Which of 11 crystals that contain aluminium has a formation energy of -2.857 eV/atom, within 0.100 eV/atom? Runs with PBE in ABINIT test one candidate at a time.

Known values of volume per atom from earlier calculations are given in the table for each candidate.

\begin{tabular}{lrr}
\hline
candidate & structure & volume per atom (Å³) \\
\hline
YAlGa4N6 & Cm & 12.5 \\
AlAg & WC type & 16.9 \\
ScAl2InO6 & P-3m1 & 10.9 \\
AlGaInB3P3N3 & P3 & 12.6 \\
AlGaIn2O6 & P-6m2 & 11.6 \\
Al2Sn & I4/mmm & 20.8 \\
GaAlN2 & Pmn2\_1 & 11.2 \\
YAlO3 & P6\_3/mmc & 12.0 \\
Ta2AlB6 & R-3m & 9.0 \\
TaAlO4 & Cmmm & 10.6 \\
AlInHg & half-Heusler & 25.2 \\
\hline
\end{tabular}

For crystals that contain aluminium, earlier results link volume per atom and formation energy. A larger volume per atom mostly comes with a higher formation energy. The choice below follows this.

Start with YAlGa4N6. The run gives -0.754 eV/atom.

Too high. So the next candidate has a smaller volume per atom. This is TaAlO4, at 10.6 Å³. Result: -2.859 eV/atom.

The result is within the tolerance. This crystal is the answer. The search took two runs.